Among 11 crystals of two elements, find one with a minimum optical phonon frequency of 143.3 cm⁻¹ (tolerance 6.0 cm⁻¹). Calculations: SevenNet-l3i5 in SevenNet, one candidate per run. The mean nearest-neighbour distance of every candidate is already known from previous calculations:

```
candidate,structure,mean nearest-neighbour distance (Å)
CoRu,Pm,2.51
TaCr2,P6_3/mmc,2.57
LiRh,WC type,2.68
NbFe3,Fm-3m,2.56
FeSi,P2_13,2.28
TiAu,P4/nmm,2.74
PtSi,P2_13,2.47
NiW2,fluorite,2.50
MgO,wurtzite,1.99
Th5Sn3,P6_3/mcm,3.23
CoCu3,Fm-3m,2.46
```

The choice uses a trend from earlier results for crystals of two elements: where the mean nearest-neighbour distance is larger, the minimum optical phonon frequency is mostly lower.

Starting with MgO: 184.1 cm⁻¹. Too high. A larger mean nearest-neighbour distance should help, so FeSi (2.28 Å) comes next and yields 139.3 cm⁻¹. This crystal fits, so the search stops.